Which share of Ag replaced by Pt gives Ag2Au (C2/c) a density of states near the Fermi level of 0.967 states/eV per atom, within 0.080 states/eV per atom? Runs with r2SCAN in VASP 6.6.1 are carried out until this is settled. Each run must use one of the following settings: 0, 25, 50, 75 and 100 %.

Starting at 25 %, the value comes out as 0.292 states/eV per atom. The value is below the target, and one run alone does not indicate the direction of change. A second run at 0 % gives 0.249 states/eV per atom.

The value has moved the wrong way. Going to the other side, the run at 75 % gives 0.710 states/eV per atom. The last step went in the right direction but not far enough, so the next run is made further on, at 100 %. It gives 1.123 states/eV per atom. No available setting meets the tolerance. The target of 0.967 states/eV per atom falls between the results for the neighbouring settings 75 % and 100 %, and the closest result is that of 100 %, namely 1.123 states/eV per atom. Linear interpolation between the two places the target at about 91 %.

The following table records each of the preceding runs, arranged in the order in which they were made.

| share replaced (%) | DOS within 0.4 eV of the Fermi level (states/eV per atom) |
|---|---|
| 25 | 0.292 |
| 0 | 0.249 |
| 75 | 0.710 |
| 100 | 1.123 |